Question: at which pressure does the mean nearest-neighbour distance of MnPSe3 (R-3) reach 2.300 Å, within 0.002 Å? Calculations with rev-vdW-DF2 in VASP answer it. The calculations can be done at 0, 2, 4 and 8 GPa and at no other setting.

A first calculation at 0 GPa yields 2.319 Å. Because pressure usually brings the atoms closer together and the current value is too high, the next setting to try is 2 GPa. This yields 2.309 Å. From the last two runs, a straight line puts the target at about 3.8 GPa. At 4 GPa the value is 2.299 Å. The result is close enough to the target 2.300 Å. No further run is needed.